For Ti2O3 (R-3c), the question is which share of Ti replaced by Al gives a volume per atom of 9.64 Å³ within 0.10 Å³. It is answered with BLYP+U calculations, run in VASP. The choice is limited to 0, 50, 75 and 100 %, since these are the only settings at which runs can be made.

At 50 %, the first run yields 10.13 Å³.

The value is too high, but one run alone does not show the direction. A run at 0 % follows and gives 11.21 Å³.

Following a straight line through the last two runs, the target lies near 73 %. The next run uses 75 %, the nearest setting, and gives 9.58 Å³.

The result lies within the tolerance, and the search stops here.